At what strain along [111] under uniaxial stress does the mean nearest-neighbour distance of MgCr2O4 (spinel) reach 2.0001 Å, within 0.0007 Å? Calculations with PET-OMat-S in UPET answer this. The available settings are -2.4, -1.6, -0.8 and 0 %. No others can be computed.

The first setting tried is 0 %. It yields 2.0097 Å.

So far the result is too high. We know that stretching a crystal usually moves its atoms apart. That points to -1.6 %, which gives 2.0016 Å.

The direction was right, the step too small. Next is -2.4 %, which gives 1.9979 Å.

Between -2.4 % and -1.6 % there is no further setting to try. Their results enclose 2.0001 Å but lie outside the tolerance. -1.6 % comes closest, with 2.0016 Å. Interpolating gives roughly -1.92 %.